The task is to find which of 14 films with (11-20) faces has a surface energy of 0.832 J/m², within 0.060 J/m². The surface energy is calculated one candidate at a time with PET-OMat-S in UPET. Here is the mean nearest-neighbour distance of each candidate, taken from earlier calculations:

```
candidate         crystal structure    film  mean nearest-neighbour distance (Å)
AlGaIn2P4(11-20)               P3m1  10.1 Å                                 2.43
Ga3As2P(11-20)                 P3m1   5.9 Å                                 2.42
Ga5As4P(11-20)                  R3m   8.1 Å                                 2.44
AlCo(11-20)                    R-3m   5.4 Å                                 2.41
GaAlN2(11-20)                   R3m   7.8 Å                                 1.87
VGaC2(11-20)                    R3m   8.2 Å                                 1.89
In4AsP2N(11-20)                 R3m  10.1 Å                                 2.42
BeGeAs2(11-20)                  R3m   5.8 Å                                 2.29
SrCd2Sb2(11-20)               P-3m1   4.8 Å                                 2.96
RuMoN2(11-20)              P6_3/mmc   7.1 Å                                 2.06
In2AsP(11-20)                  P3m1   4.2 Å                                 2.55
MnNiTe2(11-20)                 R-3m   3.8 Å                                 2.53
MoN(11-20)                  WC type   7.2 Å                                 2.12
SiGe2Pb(11-20)                 P3m1   6.3 Å                                 2.53
```

A helpful pattern from earlier work on films with (11-20) faces is that those with a larger mean nearest-neighbour distance mostly have a lower surface energy. We can use that to decide which candidate to try.

1. For the first run I took In4AsP2N(11-20), and the result is 0.373 J/m².
2. The result is below the target. I therefore moved to a crystal with a smaller mean nearest-neighbour distance, namely MoN(11-20) (2.12 Å), which gives 1.730 J/m².
3. A linear estimate from the last two runs gives a mean nearest-neighbour distance of roughly 2.32 Å. The nearest crystal still available is BeGeAs2(11-20) (2.29 Å), with a result of 0.723 J/m².

So the search ends here with no hit. It is worth seeing how that conclusion is reached. The results and the guiding rule together say the wanted crystal should have a mean nearest-neighbour distance between 2.12 Å and 2.29 Å, and when I checked the candidates we had not run yet, none of them fell between those values. The closest result was BeGeAs2(11-20)'s, at 0.723 J/m².